## Search for a target surface energy among films with (100) faces

The search seeks, among 10 films with (100) faces, one with a surface energy of 2.0 J/m² to within 0.1 J/m², calculating each candidate in turn with r2SCAN in VASP 6.6.1. From earlier calculations, the candidates have the following mean nearest-neighbour distances.

| candidate | crystal structure | film | mean nearest-neighbour distance (Å) |
|---|---|---|---|
| YNi2B2C(100) | I4/mmm | 3.5 Å | 1.80 |
| Pb2SeS(100) | P4/nmm | 4.2 Å | 2.77 |
| Sn4PbTe4Se(100) | I4/mmm | 4.4 Å | 2.93 |
| Ca2ZnN2(100) | I4/mmm | 3.6 Å | 1.98 |
| HfSnO4(100) | P2_1/m | 11.3 Å | 1.99 |
| Si4SnC(100) | Imm2 | 7.1 Å | 2.15 |
| PtIrSiGe(100) | Pmn2_1 | 3.6 Å | 2.37 |
| Cd3Os4Si3(100) | C2/m | 7.0 Å | 2.51 |
| IrRuO4(100) | P-42_1m | 4.5 Å | 1.91 |
| YScN2(100) | P4/nmm | 5.0 Å | 2.18 |

In earlier results for films with (100) faces, those with a larger mean nearest-neighbour distance mostly showed a lower surface energy. Candidates are chosen with this in mind. The first candidate, Ca2ZnN2(100), gives a surface energy of 1.0 J/m². Too low, so the search turns to a smaller mean nearest-neighbour distance, choosing YNi2B2C(100) (1.80 Å), which gives 2.3 J/m². From the last two results, a linear estimate gives a mean nearest-neighbour distance of about 1.84 Å. The closest candidate left is IrRuO4(100) (1.91 Å), which gives 2.0 J/m². It is thus the crystal sought, found after three runs.